We look for a crystal with a volume per atom of 10.8 Å³, give or take 0.3 Å³, among 12 crystals that contain manganese. The calculations use SevenNet-l3i5 in SevenNet 0.13.0 and are done for one candidate at a time.

The following table gives the known mean atomic mass of each candidate.

```
candidate,mean atomic mass (u)
MnCoNiSn (F-43m),72.82
MnInNi2 (Heusler),71.79
Mn2Cu2BiAs (P4mm),86.81
Mn2NiO3 (P-3m1),36.09
MnAlPb (P4/nmm),96.37
MnZnTeO (P3m1),65.98
Ba2HfMnO6 (P4/mmm),60.41
Mn6Ga2Fe6AsP (I-42m),56.88
Mn2CoNi (P4/mmm),56.88
MnCd (CsCl type),83.67
TiVMn2B2 (Fmm2),38.38
Mn2FeNi (P4mm),56.10
```

Earlier calculations on crystals that contain manganese show that the volume per atom mostly increases with the mean atomic mass. This rule, which we apply only to crystals that contain manganese, guides the choice. A calculation for MnAlPb comes first and yields 18.4 Å³. The result is above the target. The next candidate should have a lower mean atomic mass, so we take Mn6Ga2Fe6AsP (56.88 u) and obtain 12.0 Å³. From a straight line through the last two results we estimate a mean atomic mass of 49.48 u. The nearest candidate left is Mn2FeNi, with 56.10 u, giving 10.9 Å³. Since this crystal meets the target, the search is finished after three runs.